I have 12 crystals that contain oxygen to choose from and want one with a band gap of 3.119 eV, within 0.100 eV. The band gap is calculated with revTPSS in VASP, candidate by candidate. The table shows the mean nearest-neighbour distance of the candidates, taken from earlier calculations.

\begin{tabular}{lrr}
\hline
candidate & structure & mean nearest-neighbour distance (Å) \\
\hline
MgCdO2 & P4/mmm & 2.275 \\
Al3InO6 & R3 & 1.903 \\
NaCrO2 & C2/m & 2.100 \\
Si2SnO6 & C2 & 1.668 \\
TaAlO4 & P-4m2 & 1.915 \\
CdCu3O4 & Pm & 1.961 \\
SiGe3O8 & P2/m & 1.853 \\
ScBiO3 & R-3c & 2.146 \\
TiO2 & Pnma & 1.851 \\
ZrTiSn2O6 & P4mm & 2.043 \\
BaTaO3 & cubic perovskite & 2.219 \\
CdO & rock salt & 2.365 \\
\hline
\end{tabular}

Among crystals that contain oxygen, a larger mean nearest-neighbour distance mostly goes with a smaller band gap, as earlier results show. This tells me which candidate to try.

1. For BaTaO3, the first crystal I calculate, the result is 0.000 eV.
2. Since the value is too low, I choose a crystal with a smaller mean nearest-neighbour distance, namely SiGe3O8 at 1.853 Å. Its result is 2.027 eV.
3. The value falls short of the target, so I move to Si2SnO6, whose mean nearest-neighbour distance of 1.668 Å is smaller. The calculation gives 3.370 eV.
4. The result lies above the target. Next I take TiO2, with a larger mean nearest-neighbour distance of 1.851 Å, and obtain 3.079 eV.

With this crystal I have found the one with 3.119 eV, after four runs in all.